Which biaxial strain in the (001) plane brings the mean nearest-neighbour distance of Cd3HgTe2Se2 (Pmm2) to 2.6875 Å, give or take 0.0010 Å? The answer comes from Stillinger-Weber calculations in LAMMPS. No values are stored for settings other than -3, -2, -1 and 0 %.

The first run, at 0 %, gives 2.6968 Å. So far the result is too high, and stretching a crystal usually moves its atoms apart. This points to -2 % as the next setting. It gives 2.6788 Å. Following a straight line through the last two points, the target should be reached near -1.0 %. At -1 %, the closest available setting, the result is 2.6877 Å. With the target of 2.6875 Å met within the tolerance, the search ends.